Calculations with SevenNet-l3i5 in SevenNet 0.13.0 were used to find the pressure at which AlMoB (Cmcm) attains a mean nearest-neighbour distance of 2.134 Å, within 0.002 Å. Calculations can be performed only at the following settings: 0, 5, 10 and 15 GPa.

The first run, at 0 GPa, gave 2.164 Å. Because pressure usually brings the atoms closer together, a value that is too high indicates on which side the next setting should lie. Accordingly, 5 GPa was tried, with a result of 2.154 Å. A straight line through the last two runs reaches the target at about 15.0 GPa. The nearest available setting, 15 GPa, gave 2.134 Å. As this falls within the tolerance, no further settings were examined.

The table below gives every run in the sequence in which it was carried out.

```
pressure (GPa),mean nearest-neighbour distance (Å)
0,2.164
5,2.154
15,2.134
```